**Setting the band gap of KLiTa2O6 (R3) by biaxial strain in the (0001) plane**

At what biaxial strain in the (0001) plane does the band gap of KLiTa2O6 (R3) reach 4.23 eV, within 0.02 eV? Calculations with HSE06 in the unnamed plane-wave code answer this. Before these calculations, each structure was relaxed with PBEsol. Only -1.5, -0.75, 0, +0.75 and +1.5 % are open to calculation.

The first setting tried is -1.5 %. It yields 4.48 eV. The value from the first run is too high. That run used an extreme setting, so every remaining setting lies on one side. We try -0.75 % next and get 4.42 eV.

A straight line through the last two runs reaches the target near +1.62 %. The nearest available setting is +1.5 %, which gives 4.05 eV. A straight line through the last two results points to +0.41 %. The nearest setting we can use is +0.75 %. It gives 4.22 eV. That is within the tolerance, so no further run is needed. Total: four runs.